Finding a crystal with a chosen minimum direct gap among crystals that contain aluminium

We look for a crystal among 14 crystals that contain aluminium whose minimum direct gap is 1.467 eV, to within 0.100 eV. Each candidate is calculated in turn with PBE, using VASP.

Earlier calculations provide the mean nearest-neighbour distance for every candidate, as summarised below.

| candidate | mean nearest-neighbour distance (Å) |
|---|---|
| YAl4GaN6 (Cm) | 1.93 |
| LaSc2AlO6 (P3m1) | 2.15 |
| Sc3Al3In2N8 (Pm) | 1.99 |
| ScTa2AlO8 (I-4) | 1.90 |
| YSc2AlN4 (P4/mmm) | 2.10 |
| Al3Ga2InAs6 (P31m) | 2.50 |
| Al3Ga2As2P3 (R3m) | 2.41 |
| AlF3 (Cmcm) | 1.82 |
| La5AlO9 (R3) | 2.18 |
| RbLaAl2As2 (Pm) | 2.80 |
| AlGa2As3 (R3) | 2.48 |
| La2YAlO6 (Pm) | 2.05 |
| Sc2AlInN4 (P2/m) | 2.20 |
| Li2AlAgN2 (Pmn2_1) | 2.00 |

Earlier results for crystals that contain aluminium show that those with a larger mean nearest-neighbour distance mostly have a smaller minimum direct gap. This guides the choice of the next candidate. For RbLaAl2As2, the first crystal calculated, the result is 0.267 eV. Since the value is too low, the next candidate is Al3Ga2InAs6, with a smaller mean nearest-neighbour distance of 2.50 Å. Its result is 0.629 eV. That is below the target, so we choose Al3Ga2As2P3, whose mean nearest-neighbour distance of 2.41 Å is smaller. It gives 1.197 eV. The result lies below the target. We therefore move to a smaller mean nearest-neighbour distance and calculate Sc2AlInN4 (2.20 Å), which yields 1.500 eV. The search is complete after four runs, with this crystal as the result.